The aim is to determine the strain along [11-20] under uniaxial stress for which Ga2InAs2P (P3m1) attains a volume per atom of 25.09 Å³, within a tolerance of 0.02 Å³. The calculations are carried out in UPET with PET-OMat-S. Calculations are available only at the following settings: 0, +1, +2 and +3 %.

The initial setting is 0 %, and the corresponding result is 24.73 Å³.

So far the result is too low. It is known that stretching a crystal usually gives it more volume. The search therefore moves to +1 %, which yields 24.85 Å³.

The straight line defined by the last two runs meets the target at approximately +3.0 %. The next run is therefore made at +3 %, the nearest available setting, giving 25.10 Å³.

The result is within the tolerance, so no further run is needed. In total, three runs were made.

For reference, all runs are summarised below in chronological order.

```
strain (%)  volume per atom (Å³)
0                          24.73
1                          24.85
3                          25.10
```